This search covers 10 crystals of three elements, and the aim is a volume per atom of 14.1 Å³ within 0.5 Å³. Candidates are calculated one by one with WC in SIESTA 5.4.2.

The table below lists the mean atomic mass, already known, for each candidate.

| candidate | structure | mean atomic mass (u) |
|---|---|---|
| Sc3TiO6 | P-62m | 27.9 |
| K4CdBi2 | R-3m | 98.1 |
| Pb3SeS2 | P-3m1 | 127.4 |
| MoSO | P4/nmm | 48.0 |
| Pd4SiGe3 | I4mm | 84.0 |
| BaLi2Se2 | I4/mmm | 61.8 |
| GaAlP2 | Pmc2_1 | 39.7 |
| Zr2V3Fe | R-3m | 65.2 |
| Ca2InN | Cmcm | 52.2 |
| MgZn3O4 | Pm | 35.6 |

Earlier results for crystals of three elements show that those with a higher mean atomic mass mostly have a larger volume per atom, and this guides the choice.

Starting with Zr2V3Fe, the calculation gives 15.5 Å³.

This is too high, so a crystal with a lower mean atomic mass is next: Ca2InN, with 52.2 u. It gives 21.4 Å³.

Against the rule of thumb, Ca2InN takes the result further from the target. The mean atomic mass alone does not decide, and the search goes on. Since the result is above the target, the next candidate has a lower mean atomic mass. The choice is Sc3TiO6 (27.9 u), which gives 13.9 Å³.

That value lies close enough to 14.1 Å³, and this crystal ends the search after three runs.